# Screening crystals of three elements for a target formation energy

Using revPBE in SIESTA, the formation energy is calculated for candidates from 13 crystals of three elements in turn until one lies within 0.09 eV/atom of -1.37 eV/atom. The following table gives the known mean atomic mass of each candidate.

| candidate | structure | mean atomic mass (u) |
|---|---|---|
| Ni4Si3Ge | R3 | 49.0 |
| GeSnPb2 | P3m1 | 151.4 |
| GaAlN2 | P3m1 | 31.2 |
| HfGeO4 | I4_1/a | 52.5 |
| Cu2PbO2 | C2/c | 73.3 |
| NaInO | P4/mmm | 51.3 |
| Ge3Pb3C2 | R3m | 107.9 |
| Al3As2N | Imm2 | 40.8 |
| Si3SnO8 | R3m | 27.6 |
| TiNbMo2 | P2/m | 83.2 |
| Sc3InN4 | R-3m | 38.2 |
| TaWC2 | P4/mmm | 97.2 |
| ScAlN2 | P3m1 | 25.0 |

In earlier results for crystals of three elements, the mean atomic mass and the formation energy mostly rise together: a higher mean atomic mass comes with a higher formation energy. This is used to select candidates.

Al3As2N is calculated first and gives -0.58 eV/atom. Above target. Next is ScAlN2, chosen for its lower mean atomic mass (25.0 u), with the result -1.53 eV/atom. On a linear estimate, the target corresponds to a mean atomic mass of about 27.7 u. Among the candidates not yet tried, Si3SnO8 is closest with 27.6 u. Its result is -2.08 eV/atom. The result for Si3SnO8 moved away from the target, against the rule of thumb, so mean atomic mass alone does not decide the outcome. The search continues. To bring the value up, Sc3InN4 is calculated next, with a higher mean atomic mass of 38.2 u. It yields -1.41 eV/atom. The result matches the target of -1.37 eV/atom within the tolerance, so this crystal is the one sought.